### Finding the biaxial strain in the (110) plane that gives Ni3Si (Cu3Au type) a chosen volume per atom

For Ni3Si (Cu3Au type), the volume per atom should reach 10.132 Å³, within 0.030 Å³. The biaxial strain in the (110) plane needed is found with MS-PBEl in VASP 6.6.1. Calculations are available only at -2, -1, 0, +1 and +2 %.

A first run at -1 % yields 10.252 Å³.

The value so far is too high. Since stretching a crystal usually gives it more volume, the next setting is -2 %, which gives 10.138 Å³. The result is within the tolerance, and no further run is needed.